Selection of a crystal from crystals that contain iodine for a set elastic constant C11

To identify which of 15 crystals that contain iodine had an elastic constant C11 of 32.49 GPa within 5.00 GPa, the candidates were calculated individually with PBE in CP2K 2026.2.

The table below gives the volume per atom of every candidate, as known from previous calculations.

| candidate | structure | volume per atom (Å³) |
|---|---|---|
| LaTi2S4I | P4/mmm | 26.84 |
| CaZnAsI | R3m | 31.11 |
| LaSc2S4I | P4/mmm | 30.97 |
| Ti2InS4I | P4/mmm | 27.22 |
| Cs2HfI6 | Fm-3m | 47.66 |
| LiCuIBr | R3m | 27.41 |
| Cs2PtI6 | Fm-3m | 45.55 |
| CsRbICl | R3m | 48.59 |
| Tl2ICl | P4/mmm | 40.96 |
| Tl3I2Br | P-6m2 | 43.31 |
| MgScS2I | I-4m2 | 27.64 |
| KTlI2 | P-3m1 | 46.12 |
| Cs2SnI6 | Fm-3m | 48.92 |
| Pd8PI | P-4 | 16.93 |
| TlI | CsCl type | 39.92 |

Among crystals that contain iodine, a larger volume per atom had been found mostly to go with a lower elastic constant C11 in earlier results. The search made use of this trend.

For LaTi2S4I, the first candidate, the calculated elastic constant C11 was 135.60 GPa. As the value exceeded the target, the next candidate was Cs2SnI6, whose volume per atom was larger at 48.92 Å³. The result was 10.24 GPa. By a linear estimate from the two latest results, the target corresponds to a volume per atom of about 45.00 Å³. The closest remaining candidate, Cs2PtI6 at 45.55 Å³, yielded 11.71 GPa. To raise the result, a candidate with a smaller volume per atom was selected, namely Tl2ICl (40.96 Å³). It gave 24.22 GPa. A linear estimate based on the last two results gave a volume per atom of about 37.93 Å³. The candidate TlI, with 39.92 Å³, was closest and resulted in 32.38 GPa. The crystal was therefore the one sought, and the search concluded.